The aim is to identify, among 14 point defects in crystals that contain carbon, one with a change in volume per atom of -0.47 % within 0.10 %. The candidates are calculated one after the other with PBE in the unnamed plane-wave code.

The distance to the site's neighbours of each candidate is known from earlier calculations and is listed in the table below.

\begin{tabular}{lrrr}
\hline
candidate & crystal structure & defect & mean distance to neighbours (Å) \\
\hline
Al2CS & R3m & N-doped, −3.6\% biaxial strain in the (0001) plane, cell of 28 atoms & 1.945 \\
Nb5C2N3 & Cm & Ta-doped, cell of 30 atoms & 2.239 \\
Ta2NbCN2 & Pm & Sb-doped, cell of 36 atoms & 2.326 \\
In2CS & R3m & Si-doped, cell of 52 atoms & 1.802 \\
ScAl3C3 & P6\_3/mmc & Sn-doped, cell of 56 atoms & 2.183 \\
TiSiC2 & Cm & N-doped, cell of 40 atoms & 1.943 \\
La2C3 & I-43d & N-doped, cell of 40 atoms & 1.335 \\
NbV2C3 & P-3m1 & 12.5\% W & 2.145 \\
TaMoC2 & P-6m2 & N-doped, cell of 48 atoms & 2.235 \\
Zr4HfC2N3 & R3m & Cl-doped, cell of 30 atoms & 2.601 \\
Si2GeC & Pmn2\_1 & 12.5\% B & 2.036 \\
Ta3CN2 & Amm2 & Hf-doped, cell of 36 atoms & 2.233 \\
TaNbCN & Pmm2 & B-doped, cell of 32 atoms & 2.275 \\
NbMo2CN2 & P3m1 & B-doped, cell of 24 atoms & 2.236 \\
\hline
\end{tabular}

Among point defects in crystals that contain carbon, earlier results indicate that the change in volume per atom is mostly larger where the distance to the site's neighbours is larger. The candidates are selected with this in mind. For the first candidate, Sb-doped Ta2NbCN2, the calculation gives 1.77 %. A crystal with a smaller distance to the site's neighbours is needed because the last value is too high. The choice falls on Si-doped In2CS (distance to the site's neighbours 1.802 Å), which gives -0.89 %. A linear estimate from the last two results puts the target at a distance to the site's neighbours of about 1.885 Å. The closest remaining candidate is N-doped TiSiC2 (1.943 Å), for which -0.51 % is obtained. This crystal is therefore the one that was sought, and the search ends.